The share of Te replaced by Se at which AlAgTe2 (I-42d) reaches a chosen maximum zone-centre vibration frequency

This section determines the share of Te replaced by Se for which AlAgTe2 (I-42d) attains a maximum zone-centre vibration frequency of 360.1 cm⁻¹, to within 2.0 cm⁻¹, using r2SCAN calculations in the unnamed plane-wave code. Runs can be carried out only at 0, 50, 75 and 100 %, so the answer has to be found among these settings.

Starting at 50 %, the calculation returns 347.2 cm⁻¹.
The result so far is too low, but with only one point the direction of change is not yet known. A second run at 75 % gives 353.4 cm⁻¹.
This moved towards the target without reaching it. Continuing in the same direction, a run at 100 % gives 360.2 cm⁻¹.
This result lies close enough to the target, so no further runs are needed.